We want the biaxial strain in the (001) plane at which TaAgO3 (cubic perovskite) has a mean nearest-neighbour distance of 2.097 Å, give or take 0.002 Å. The runs below use PBEsol in GPAW 26.7.0. The choice is limited to -3, -2, -1 and 0 %, so any answer has to be one of those.

I started at 0 %, which gives 2.143 Å. The value so far is too high. Since stretching a crystal usually moves its atoms apart, the next setting to try is -2 %, and that gives 2.112 Å.

Drawing a straight line through the last two points puts the target near -3.0 %. The closest setting I can use is -3 %, and it gives 2.096 Å. That meets the target within the tolerance, and the search ends here.